Screening crystals of space group Pm by formation energy

The aim is to find, among 13 crystals of space group Pm, one with a formation energy of -2.111 eV/atom to within 0.050 eV/atom. Each candidate was calculated in turn with PBE in Quantum ESPRESSO. The volume per atom of each candidate is already known from earlier calculations:

```
candidate      volume per atom (Å³)
Nb4CN3                         12.0
Hf4Ti2C3N3                     11.5
TiSiSn2O8                      10.9
Cd5HgSe3S3                     28.1
Cd3PbTe2Se2                    35.3
Ti2V2PdSi3                     14.8
CdHg5S6                        26.8
Al4SbAs2N                      20.7
GeSn2N4                        15.4
NiPtIr2Si4                     14.3
Ga4In2Sb3As2P                  28.2
Cd5HgTe3S3                     31.0
Zr3VB4                         12.5
```

For crystals of space group Pm, earlier results show that a larger volume per atom mostly goes with a higher formation energy. The choice of candidate follows this.

The search starts with Cd5HgTe3S3, giving -0.441 eV/atom.

The result is above the target, so we moved to Hf4Ti2C3N3, whose volume per atom is smaller at 11.5 Å³. It gives -1.367 eV/atom.

The value is too high, so the next candidate, TiSiSn2O8, has a smaller volume per atom (10.9 Å³). It yields -2.124 eV/atom.

This is the crystal sought, so the search ends here.